### Target minimum direct gap of Cd2Sb2O7 (Fd-3m): determination of the required biaxial strain in the (001) plane

At which biaxial strain in the (001) plane does the minimum direct gap of Cd2Sb2O7 (Fd-3m) come to 0.37 eV, within 0.01 eV? This is answered by PBE calculations carried out in CP2K. Results can be obtained at -3, -2, -1 and 0 % and at no intermediate or additional settings.

At -2 %, a value of 0.49 eV is obtained. The value is too high. To find which way to go, a run at 0 % is made, giving 0.37 eV. Since the target is reached within the tolerance, the search is complete.